### Tuning the density of CuPt (R-3m) by pressure

The target is a density of 16.363 g/cm³ for CuPt (R-3m), to within 0.060 g/cm³. The setting varied is pressure, and each run uses PBE in SIESTA. Of all possible settings, only 0, 5, 10, 15 and 20 GPa are covered by calculations.

At 20 GPa, the starting point, the result is 16.637 g/cm³.

So far the result is too high, and pressure raises the density. The search therefore moves to 15 GPa, which gives 16.375 g/cm³. The search is complete after two runs, since the result lies within the tolerance.